### Which of the films that contain aluminium meets a target electron affinity

The aim is to find, among 17 films that contain aluminium, one with an electron affinity of 3.869 eV, give or take 0.070 eV. Candidates are calculated one by one with LDA in Quantum ESPRESSO.

Here is the band gap for each candidate, taken from earlier calculations.

```
candidate,crystal structure,film,band gap (eV)
Al2Ga2In2As5P(11-20),–,"8 Å, P at the surface",1.0
Al2SbAs(11-20),R3m,18.7 Å,0.5
Al2Ga3P5(010),Cm,5.7 Å,0.3
ScAlO3(11-20),R3c,7.5 Å,3.7
Al5SbAs3P(11-20),R3m,8.1 Å,0.9
TaAlO4(100),I-4m2,5.7 Å,1.9
AlGaPN(11-20),P3m1,6.9 Å,1.5
GaAlP2(100),P-4m2,17.3 Å,0.9
Al2In2As3P(010),Cm,8.2 Å,1.2
AlInSbN(11-20),R3m,3.8 Å,1.5
Li3AlGa2O6(100),C2/m,8.6 Å,2.2
Al2Ga2InP5(100),Imm2,3.9 Å,1.6
Al4InSbAs4(010),Imm2,4.1 Å,1.4
YAlO3(11-20),P3m1,8.3 Å,2.3
Al3GaAsP3(11-20),R3m,9.7 Å,0.8
Sc2AlIn3N6(010),C2/m,9.5 Å,0.7
AlSb(110),zinc blende,10.8 Å,0.5
```

The choice is guided by a trend seen earlier for films that contain aluminium: those with a larger band gap tend to have a smaller electron affinity. For the first candidate, Al2In2As3P(010), the calculated electron affinity is 4.275 eV. Too high, so the next pick has a larger band gap. That is AlGaPN(11-20), at 1.5 eV, and it comes out at 3.808 eV. This crystal fits the target, and the search ends here.